### Finding the strain along [0001] under uniaxial stress that gives FeNi (R-3m) the wanted uniaxial stress

This section asks which strain along [0001] under uniaxial stress gives FeNi (R-3m) a uniaxial stress of -2.87 GPa, within 0.30 GPa. Each run is an EAM calculation in LAMMPS. We can run calculations at -1, -0.5, +0.5 and +1 %, and at no other settings.

A first calculation at +1 % yields 2.55 GPa. It is well established that more stretching needs more tensile stress. With the current value too high, the sensible next choice is -0.5 %, and it yields -1.34 GPa.

A straight line through the last two runs reaches the target at about -1.09 %. The nearest available setting is -1 %, which gives -2.72 GPa. Since this lies within the tolerance, no further runs are needed.